Calculations with PBE+D3 in CP2K 2026.2 are used to find, among 10 crystals that contain barium, a crystal whose formation energy equals -2.15 eV/atom to within 0.06 eV/atom. Only one candidate is calculated at a time. The candidates are listed below together with their mean atomic masses, which are known in advance.

\begin{tabular}{lr}
\hline
candidate & mean atomic mass (u) \\
\hline
BaAu2O4 (I4\_1/a) & 85 \\
BaSeS (Cc) & 83 \\
Ba3Zn3P2TeO14 (P321) & 44 \\
BaGeO3 (R32) & 52 \\
Ba3CaMg2B3O9F3 (R3) & 35 \\
BaCa3O (Pm-3m) & 55 \\
BaAu2Se2 (I4/mmm) & 138 \\
BaSn2PbO6 (I-42m) & 68 \\
Ba2O3 (I4\_1md) & 65 \\
BaHg (CsCl type) & 169 \\
\hline
\end{tabular}

Among crystals that contain barium, earlier results indicate that the formation energy is mostly higher where the mean atomic mass is higher. This trend was used in selecting candidates.

1. A first calculation is performed for BaCa3O and yields a formation energy of -0.81 eV/atom.
2. Since the value is too high, the search moves to a lower mean atomic mass. For Ba3CaMg2B3O9F3, with 35 u, -2.99 eV/atom is obtained.
3. Based on a straight line through the last two values, the target lies at a mean atomic mass of approximately 43 u. The closest candidate not yet calculated is Ba3Zn3P2TeO14, at 44 u, and its result is -2.18 eV/atom.

As this value lies within the tolerance of the target, the search among the crystals was concluded with this candidate.